A search among indium-doped crystals that contain selenium for a crystal with a given maximum gap near the Fermi level

Which of 13 indium-doped crystals that contain selenium has a maximum gap near the Fermi level of 0.438 eV, within 0.050 eV? We answer this by calculating one candidate at a time with PBEsol in the unnamed code.

We begin from values obtained in earlier calculations. The change in volume per atom of each candidate is shown below.

\begin{tabular}{lrrr}
\hline
candidate & crystal structure & defect & change in volume (\%) \\
\hline
MgSe & rock salt & In-doped, cell of 54 atoms & 1.0 \\
Pb5TeSeS3 & R3m & In-doped, cell of 40 atoms & -0.9 \\
ZnH4SeN2 & P2\_1 & In-doped, cell of 32 atoms & 5.8 \\
Pb5Te3Se2 & R-3m & In-doped, cell of 30 atoms & -1.0 \\
SnPb4Se5 & R-3m & In-doped, cell of 30 atoms & -0.9 \\
Zn2Cd2SeS3 & R3m & In-doped, cell of 32 atoms & 1.2 \\
MgH2SeO5 & C2/c & In-doped, cell of 36 atoms & 4.1 \\
Zn3CdSe4 & P-43m & In-doped, cell of 32 atoms & 1.6 \\
CdPbSeS & R3m & In-doped, cell of 28 atoms & -0.8 \\
Zn3Ga2Se6 & R3 & In-doped, cell of 33 atoms & 1.7 \\
MgCd2Se3 & Cmc2\_1 & In-doped, cell of 24 atoms & 2.2 \\
IrSnSe & P2\_1/c & In-doped, cell of 36 atoms & 0.1 \\
Zn3Cd2Se4S & R3m & In-doped, cell of 40 atoms & 1.0 \\
\hline
\end{tabular}

Earlier results for indium-doped crystals that contain selenium show that those with a larger change in volume per atom mostly have a larger maximum gap near the Fermi level. This guides the choice of the next candidate. We start with In-doped CdPbSeS and obtain a maximum gap near the Fermi level of 0.364 eV. Since we are below the target, we move to a larger change in volume per atom. In-doped IrSnSe, at 0.1 %, gives 0.453 eV. This value matches the target of 0.438 eV, so the crystal is the one sought, and we stop here.